# Which of the crystals that contain iron has the wanted mean nearest-neighbour distance?

We have 14 crystals that contain iron. We look for one with a mean nearest-neighbour distance of 2.433 Å, within 0.030 Å. Each candidate is calculated separately with PET-OMat-S, using UPET 0.3.1.

We start from the mean atomic mass, which is known for all candidates:

\begin{tabular}{lrr}
\hline
candidate & structure & mean atomic mass (u) \\
\hline
FeNiB & Ima2 & 42 \\
FePdB2 & I-4m2 & 46 \\
FeNi2Mo2 & C2/m & 73 \\
CrFeN2 & P-4m2 & 34 \\
Sr2FeWSe6 & Fm-3m & 89 \\
SrFePt & Imma & 113 \\
Fe2Pd & Fmmm & 73 \\
Al2FeF9 & P-3m1 & 23 \\
Mn2Fe2Ni3Pt & Amm2 & 74 \\
Sc2FeNiO6 & R3 & 30 \\
AlFeF5 & Immm & 25 \\
MnFeNi4Pd2 & P-4m2 & 70 \\
MnFe3Pt2 & P4/mmm & 102 \\
LiZnFe2As2 & Pmma & 56 \\
\hline
\end{tabular}

What do earlier results tell us? For crystals that contain iron, the mean nearest-neighbour distance is mostly larger when the mean atomic mass is higher. We pick candidates with this in mind.

First we calculate Sc2FeNiO6. This gives 2.014 Å. The value is below the target. The next candidate should have a higher mean atomic mass. We take MnFeNi4Pd2, whose mean atomic mass is 70 u. The result is 2.582 Å. Fit a straight line to the last two results. The target then lies at a mean atomic mass of roughly 60 u. So we take LiZnFe2As2, whose mean atomic mass is 56 u. It gives 2.427 Å. This crystal meets the target of 2.433 Å. We stop after three runs.